At which biaxial strain in the (110) plane does the volume per atom of LaGa6Pd (P4/mmm) come to 19.434 Å³, within 0.030 Å³? Calculations with PBE in GPAW 26.7.0 are used to answer this. Only the settings -3.6, -2.4, -1.2 and 0 % were available for the runs.

The first run, at 0 %, gives 19.634 Å³.

The value so far is too high. Since stretching a crystal usually gives it more volume, the next setting is −1.2 %, which gives 19.430 Å³.

With this value inside the tolerance, the search stops after two runs.

Exactly 19.434 Å³ would, by interpolation between the runs, correspond to about −1.18 %.